At what pressure is the Fermi velocity of TaB2 (P6/mmm) equal to 8.93 ×10⁵ m/s, within 0.02 ×10⁵ m/s? PBE calculations in FLEUR MaX-R8.1 give the answer. The structures used here are PBEsol relaxations. Calculations can be done at 0, 3, 6 and 9 GPa and at no other setting.

The first run, at 9 GPa, gives 9.03 ×10⁵ m/s. Starting at the extreme setting left a value that is too high. Every remaining setting lies on one side. The next run uses 3 GPa and gives 8.83 ×10⁵ m/s. By a straight line through the last two points, the target lies at about 6.0 GPa. 6 GPa is the nearest setting and gives 8.93 ×10⁵ m/s. The result lies within the tolerance, so no further run is needed.